### Searching among crystals that contain aluminium for a target bulk modulus

Among 16 crystals that contain aluminium, we look for a bulk modulus of 113.09 GPa, within 3.00 GPa. The bulk modulus of each candidate is calculated in turn, with PBE in the unnamed code. The following table gives the volume per atom for each candidate, as obtained in earlier calculations.

| candidate | structure | volume per atom (Å³) |
|---|---|---|
| Zn4AlInO7 | P6_3/mmc | 11.95 |
| AlGaPN | P222_1 | 15.53 |
| TiAl | P4/mmm | 16.23 |
| AlGa2AsP2 | P3m1 | 21.77 |
| AlCo2W | P4/mmm | 12.33 |
| Al4NiAg3 | R-3m | 15.72 |
| Al4In4SbAs3P4 | R3m | 25.71 |
| AlNi6Sn2 | P-62m | 13.60 |
| LaScAlBiO6 | R3 | 13.58 |
| AlBAsN | P3m1 | 12.59 |
| AlIn3As2P2 | R3m | 26.42 |
| Sr4NbAlO8 | C2/m | 13.97 |
| GaAlAs2 | R3m | 23.61 |
| Al5GaP6 | P31m | 20.89 |
| Al6As5P | Cm | 23.03 |
| AlGaAsN | Pmm2 | 16.55 |

The search is guided by a trend seen in earlier results for crystals that contain aluminium, where a larger volume per atom mostly goes with a lower bulk modulus.

The search starts at AlNi6Sn2, and the bulk modulus we obtain is 141.68 GPa. The result is above the target, so the next candidate should have a larger volume per atom. We take AlGaAsN, whose volume per atom is 16.55 Å³, and get 99.11 GPa. A linear estimate from the last two results points to a volume per atom near 15.58 Å³. The closest remaining candidate is AlGaPN (15.53 Å³), which gives 111.64 GPa. This crystal is the one we were looking for, since its result lies within the tolerance of the target.